The aim is the pressure giving Co2CuS4 (spinel) a maximum zone-centre phonon frequency without LO shift of 458 cm⁻¹, within 2 cm⁻¹, found by PBEsol calculations in the unnamed code. The computed data cover only the settings 0, 2.5, 5 and 10 GPa.

Run one, at 0 GPa, gives 414 cm⁻¹. A value below the target at the outermost setting leaves settings on one side only. The next, 5 GPa, yields 438 cm⁻¹. A straight line through the last two runs reaches the target at about 9.2 GPa, and the nearest available setting, 10 GPa, gives 459 cm⁻¹. The result matches the target of 458 cm⁻¹ within the tolerance, so the search ends after three runs.